**Finding a crystal with a given Debye temperature among crystals of three elements**

To find which of 10 crystals of three elements reaches a Debye temperature of 616.9 K within 20.0 K, candidates are calculated in turn with HSE06 in the unnamed plane-wave code.

Each candidate's mean atomic mass, which is already available, is given in the table below.

| candidate | structure | mean atomic mass (u) |
|---|---|---|
| Sr4CaO5 | I4/m | 47.06 |
| CoPtCl6 | R-3 | 58.34 |
| TaCrN | P4/nmm | 82.32 |
| Zr3WSi2 | Fmm2 | 85.61 |
| PtRhSi | half-Heusler | 108.69 |
| Ta2VN3 | R32 | 75.81 |
| TiNbAl2 | P4/mmm | 48.68 |
| La2CuPd | P4/mmm | 111.95 |
| NbAl10W | P312 | 45.55 |
| TeSeO6 | R-3 | 37.82 |

In earlier results for crystals of three elements, candidates with a higher mean atomic mass have mostly had a lower Debye temperature. This is used here to narrow the choice.

1. The search starts with PtRhSi. Its calculated Debye temperature is 360.3 K.
2. To raise the value toward the target, we move to a lower mean atomic mass with Ta2VN3, whose mean atomic mass is 75.81 u. Its result is 704.1 K.
3. Joining the last two results with a straight line points to a mean atomic mass of about 84.15 u. Among those still untried, Zr3WSi2 (85.61 u) is nearest, and its result is 484.9 K.
4. A straight line through the last two results puts the target at a mean atomic mass of about 79.71 u. Of the crystals left, TaCrN comes nearest (82.32 u), and it gives 604.1 K.

Its result matches the target of 616.9 K within the tolerance, so the search stops after four runs with this crystal.